**Which of the point defects in crystals that contain niobium has the substitution energy we want**

Which of these 11 point defects in crystals that contain niobium has a substitution energy of 1.460 eV, within 0.200 eV? We'll check them one by one, using PBEsol in the unnamed code. First, the change in volume per atom of each candidate. These come from earlier calculations.

```
candidate   crystal structure                      defect  change in volume (%)
TaNb5N6                    Cm  Bi-doped, cell of 36 atoms                 2.584
NbMoN2                  P-6m2   W-doped, cell of 32 atoms                -0.404
HfTaNbC3                 I4mm  Sn-doped, cell of 30 atoms                 1.268
ZrHf3Nb4N8              P-6m2   B-doped, cell of 32 atoms                 0.977
Ta3Nb5N8                   Pm   V-doped, cell of 32 atoms                -1.120
TiTaNb2N4                P3m1  Sb-doped, cell of 32 atoms                 2.075
Ba2Nb5O9               P4/mmm   F-doped, cell of 32 atoms                 0.576
NbIr                   P4/mmm  Mo-doped, cell of 32 atoms                -0.358
Hf2Ta3NbN6              P-6m2  Sb-doped, cell of 48 atoms                 1.459
TaNb4N5                 P-6m2  Mo-doped, cell of 40 atoms                -0.374
TaNbN2                  P-6m2   O-doped, cell of 48 atoms                 0.198
```

Earlier results for point defects in crystals that contain niobium show a pattern. Those with a larger change in volume per atom mostly have a higher substitution energy. We use that to pick the next candidate.

Start with Sn-doped HfTaNbC3. It comes out at 5.274 eV. Above target. Next is W-doped NbMoN2, whose change in volume per atom is smaller, at -0.404 %. We get 1.707 eV. The value is too high, so we move to a smaller change in volume per atom. We take V-doped Ta3Nb5N8 (-1.120 %) and get 0.317 eV. Here is where the search stands after three runs. Going by the results and the rule that guided us, the crystal we want should have a change in volume per atom between -1.120 % and -0.404 %. No candidate left to try sits in that window. The closest result was for W-doped NbMoN2, with 1.707 eV.